## Biaxial strain in the (001) plane and the density of IrRu (P4/mmm)

We look for the biaxial strain in the (001) plane that brings the density of IrRu (P4/mmm) to 17.30 g/cm³ (tolerance 0.02 g/cm³), calculating with PBEsol in VASP 6.6.1. Runs are restricted to 0, +0.75, +1.5 and +2.25 %, and no other settings can be requested.

We start at +1.5 % and obtain 17.46 g/cm³. The value so far is too high. Since stretching a crystal usually lowers its density, the next setting is +2.25 %, which gives 17.31 g/cm³. This meets the target of 17.30 g/cm³ within tolerance, and the search ends after two runs in total.